## Which value of the biaxial strain in the (10-10) plane gives Mg3As2 (P-3m1) the required density

Here is a search problem. For Mg3As2 (P-3m1), at which biaxial strain in the (10-10) plane does the density come to 3.40 g/cm³ within 0.01 g/cm³? The runs use revTPSS in VASP 6.6.1. Only the settings -2, -1, 0, +1 and +2 % are open to us, so we work with these.

Our first try is at 0 %, and it comes out at 3.48 g/cm³. So far the result is too high. Here it helps that stretching a crystal usually lowers its density. Following that, we move to +2 %, which gives 3.40 g/cm³. The result falls within the tolerance, so the search is finished after two runs.